Using UPET with PET-OMat-S, the workflow calculates the minimum optical phonon frequency of 11 crystals of space group R3m one by one until it finds a value of 86.2 cm⁻¹, within 4.0 cm⁻¹.

The mean atomic mass of every candidate is already known and is listed in the table below.

<table>
<tr><th>candidate</th><th>mean atomic mass (u)</th></tr>
<tr><td>Al2In3Sb4N</td><td>89.95</td></tr>
<tr><td>ZrWMoC2</td><td>79.01</td></tr>
<tr><td>Si5GeSn2</td><td>56.31</td></tr>
<tr><td>Si2Ge5C3</td><td>45.54</td></tr>
<tr><td>CaZnIN</td><td>61.59</td></tr>
<tr><td>CdSnSb2</td><td>118.66</td></tr>
<tr><td>CrCuS2</td><td>44.92</td></tr>
<tr><td>Ti4AlCN4</td><td>28.65</td></tr>
<tr><td>CdPb4Te4Se</td><td>153.06</td></tr>
<tr><td>SrAsH</td><td>54.52</td></tr>
<tr><td>CaSiGe</td><td>46.93</td></tr>
</table>

Since, among crystals of space group R3m, the minimum optical phonon frequency has mostly been lower where the mean atomic mass is higher, the workflow takes this into account when choosing the next candidate.

Starting the search, Si5GeSn2 is calculated first and gives 33.3 cm⁻¹. This is too low, so the next candidate should have a lower mean atomic mass. The choice is Ti4AlCN4, whose mean atomic mass is 28.65 u, and it gives 108.4 cm⁻¹. A straight line through the last two results puts the target at a mean atomic mass of about 36.83 u. Of the remaining candidates, CrCuS2 comes closest with 44.92 u, and it gives 86.8 cm⁻¹. This crystal satisfies the target within the tolerance, which ends the search after three runs.